Among 15 crystals that contain oxygen, we look for one with a minimum direct gap within 0.20 eV of 3.09 eV. Calculations with DD-r2SCANH in VASP 6.6.1 are run for one candidate at a time. Before these calculations, the structures had been relaxed with HSE06. For all candidates, the mean atomic mass is known in advance:

```
candidate	structure	mean atomic mass (u)
SiO2	I-42d	20.03
BaMoO4	I4_1/a	49.55
Mg2GeO4	I-42d	26.46
AlWO4	C2/m	45.80
SrCaSn2O6	P4/mmm	46.11
BaSrScBiO6	R3	57.49
BaCaSn2O6	P4/mmm	51.08
GaBiTeO6	P312	55.81
SnO2	rutile	50.24
TaNb3Ga4O16	C2	41.44
GaWBiO6	P312	62.06
SiPb6O8	F-43m	93.29
ZrO2	Pbcn	41.07
BiVO4	I4_1/amd	53.99
SrZnO2	R-3m	46.25
```

Earlier results for crystals that contain oxygen show that those with a higher mean atomic mass mostly have a smaller minimum direct gap. This guides the choice.

The search starts with TaNb3Ga4O16, which gives 5.55 eV.

To bring the value down, we pick a crystal whose mean atomic mass is higher: GaWBiO6, at 62.06 u. The result is 3.19 eV.

Its value matches the target of 3.09 eV within the tolerance, and the search stops after two runs.